At which share of Nb replaced by Hf does the lattice parameter c of Nb2C (CdI2 type) reach 5.0623 Å, within 0.0100 Å? Calculations with PBEsol in the unnamed code answer the question. Calculations are available only at 0, 33.3, 50, 83.3 and 100 %.

Starting at 83.3 %, the result is 5.2130 Å.

As the value exceeds the target and the direction is not yet known, the next run is at 50 %. It gives 5.0989 Å.

A linear estimate from the two latest runs gives about 39 %. Running at 33.3 %, the closest available setting, yields 5.0669 Å.

This meets the target of 5.0623 Å within the tolerance, which ends the search.